Sought: the pressure at which Hf3Ti3C4 (P3m1) has a lattice parameter a of 3.1157 Å, within 0.0040 Å. Calculated with PET-OMAD-S in UPET 0.3.1. No settings other than 0, 4, 8, 12 and 16 GPa are available for runs.

First run at 4 GPa: 3.1395 Å. The value so far is too high. Since pressure usually shortens the lattice parameters, the next run uses 12 GPa, which gives 3.0959 Å.

A linear estimate through the last two results gives about 8.4 GPa. Nearest available is 8 GPa: 3.1166 Å. That is close enough to the target, so the search stops here.